At which biaxial strain in the (100) plane does the volume per atom of Cu2AgAuSn2 (I4mm) reach 19.055 Å³, within 0.020 Å³? We answer this with PBE calculations in GPAW. Only -1, 0, +1 and +2 % can be chosen as settings for a run.

At 0 %, the starting point, the result is 18.894 Å³. The value so far is too low. Since stretching a crystal usually gives it more volume, the next run uses +2 %, which gives 19.177 Å³. The linear estimate from the two latest results is about +1.1 %. The closest setting to that is +1 %, which gives 19.053 Å³. So the answer is +1 %, giving 19.053 Å³. It took three runs to get there.